### Dependence of the minimum direct gap of Li4NCl (R-3m) on biaxial strain in the (0001) plane

At what biaxial strain in the (0001) plane does the minimum direct gap of Li4NCl (R-3m) come to 1.953 eV, within 0.004 eV? Calculations with PBEsol in Quantum ESPRESSO answer this. The runs are restricted to -1, -0.5, 0, +0.5 and +1 %.

The search starts at 0 %, with 1.936 eV.

As the value is too low and the trend unknown, a second run at −1 % yields 1.973 eV.

By a straight line through the two latest runs, the target lies at about −0.46 %, so −0.5 % is next, giving 1.955 eV.

The target of 1.953 eV is thus met within the tolerance.